## Share of As replaced by P as a control on the formation energy of Al4SbAs3 (Amm2)

Calculations with PET-MAD-S 1.6 in UPET serve to locate the share of As replaced by P at which Al4SbAs3 (Amm2) reaches a formation energy of -0.542 eV/atom, within 0.002 eV/atom. The available settings were limited to 0, 33.3, 66.7 and 100 %.

With the setting at 33.3 %, the first result is -0.508 eV/atom. This is too high, and one run does not show which way to go, so a second run is made at 0 %. It gives -0.494 eV/atom. That step was in the wrong direction. On the other side, at 100 %, the result is -0.542 eV/atom. Here the target of -0.542 eV/atom is met within the tolerance, after three runs in total.